Among 10 crystals of space group R3m, which has a formation energy of -0.424 eV/atom, within 0.050 eV/atom? To find out, we calculated the formation energy of one candidate at a time with PBEsol in Quantum ESPRESSO.

Below, the candidates are listed together with their mean nearest-neighbour distance from earlier calculations.

```
candidate    mean nearest-neighbour distance (Å)
YSc2Ga2N5                                 2.2083
Ca3AsPO8                                  1.7778
Si7GeSn2                                  2.3951
Al4InN5                                   1.9070
Mg2Zn3Se2S3                               2.3769
SrAg3AuSb2                                2.8560
HfNb4C2N3                                 2.1999
AlIn4Sb3P2                                2.6444
NiCu2Ag                                   2.5101
MgSiN2                                    1.7843
```

Among crystals of space group R3m, a larger mean nearest-neighbour distance mostly goes with a higher formation energy, according to earlier results. This guides which candidate to try next.

1. We started with Si7GeSn2, which gives 0.105 eV/atom.
2. This is too high, so the next candidate should have a smaller mean nearest-neighbour distance. We chose HfNb4C2N3, with a mean nearest-neighbour distance of 2.1999 Å, which gives -1.116 eV/atom.
3. A linear estimate from the last two results places the target near a mean nearest-neighbour distance of 2.3105 Å. The closest remaining candidate is Mg2Zn3Se2S3, at 2.3769 Å, which gives -0.960 eV/atom.

Taken together, the results so far and the rule that guided the search place the wanted crystal at a mean nearest-neighbour distance between 2.3769 Å and 2.3951 Å. None of the candidates not yet computed falls within this interval, so the search ends here. The closest result was obtained for Si7GeSn2, at 0.105 eV/atom.